The aim here is a lattice parameter a of 3.955 Å for AlIn2BSb4 (Pmm2), to within 0.020 Å, by adjusting the share of Sb replaced by As. Each trial is a calculation with r2SCAN in VASP 6.6.1. Only the following settings can be computed: 0, 12.5, 62.5, 87.5 and 100 %.

The first run, at 87.5 %, gives 4.011 Å.

The value is above the target, but from one run we cannot yet tell which way the setting should change. A second run at 12.5 % gives 4.249 Å.

The last step went the wrong way, so the next run is at 100 %, on the other side. It gives 3.968 Å.

This result is within the tolerance, which brings the search to an end.